Finding the biaxial strain in the (100) plane that gives a target minimum direct gap for AlInCu2O4 (P2/m)

For AlInCu2O4 (P2/m), I searched for the biaxial strain in the (100) plane that gives a minimum direct gap of 1.453 eV within 0.005 eV, using r2SCAN+D4 in VASP 6.6.1. The structures had been relaxed with r2SCAN beforehand. Only -1, -0.5, 0, +0.5 and +1 % can be run, and nothing in between.

Starting at 0 % gives 1.512 eV.

That is too high, and one run does not show which direction helps, so I ran +0.5 % as well: 1.484 eV.

From a linear estimate the target lies at about +1.05 %, so next is +1 %, the closest available. It gives 1.455 eV.

This meets the target within the tolerance. Total: three runs.

All runs described above, in the order they were made:

```
strain (%)  minimum direct gap (eV)
0                             1.512
0.5                           1.484
1                             1.455
```